This section finds the biaxial strain in the (10-10) plane that gives AlGaSbP (R3m) a strain normal to the plane of 0.88 %. The tolerance is 0.20 %. PET-OMat-S calculations in UPET are used. Runs are possible only at -3, -1.5, +1.5 and +3 %.

First run: +1.5 %, giving -0.92 %. The last result is too low, and a crystal that is stretched in a plane usually gets thinner across it. The next setting is -1.5 %. It yields 0.93 %. This is within the tolerance, so the search ends. By interpolation, a value of exactly 0.88 % corresponds to about -1.42 %.